# Searching crystals that contain arsenic for a wanted mean nearest-neighbour distance

Calculations with r2SCAN+D3(BJ) in the unnamed plane-wave code, one candidate at a time, should find which of 15 crystals that contain arsenic has a mean nearest-neighbour distance of 2.664 Å within 0.040 Å. We start from the mean atomic mass of each candidate, which the table gives:

```
candidate	structure	mean atomic mass (u)
LiAsI4	C2/m	98.24
Zn2SiGeAs4	I-4	66.40
AlGa2As2N	P3m1	55.05
Al2In2BiAs3	Amm2	89.67
AsPTe3	P2/m	97.74
As2H2C9S2Cl2	P-1	23.23
Ga5AsP4	Imm2	54.74
Ge3As2P	C2/m	66.45
CaBiAsO6	P312	46.66
SbAs5Te7Se2	P3m1	103.17
GaIn2AsP2	Cc	72.71
ZnSnAs2	I-42d	83.48
Ga2In2AsN3	P3m1	60.75
In7As6P	R3	91.73
SbAsS3	C2/m	58.57
```

To choose among the candidates, the search uses what earlier results show for crystals that contain arsenic, namely that a higher mean atomic mass mostly comes with a larger mean nearest-neighbour distance. The first candidate, Ge3As2P, gives 2.393 Å. This is too low, so the next candidate has a higher mean atomic mass: ZnSnAs2, with 83.48 u. It gives 2.491 Å. Joining the last two results by a straight line, we expect the target at a mean atomic mass of about 113.54 u. SbAs5Te7Se2, at 103.17 u, lies nearest and gives 2.836 Å. The last two points, on a straight line, place the target near a mean atomic mass of 93.35 u. We choose In7As6P, whose mean atomic mass of 91.73 u comes closest, and obtain 2.603 Å. A linear estimate from the last two results points to a mean atomic mass near 94.73 u. The closest remaining candidate is AsPTe3 (97.74 u), which yields 2.782 Å. The results collected so far and the rule behind the search point to a mean atomic mass between 91.73 u and 97.74 u. The untried candidates do not reach into this window, so the search closes without a find. Of the crystals computed, In7As6P comes closest, with 2.603 Å.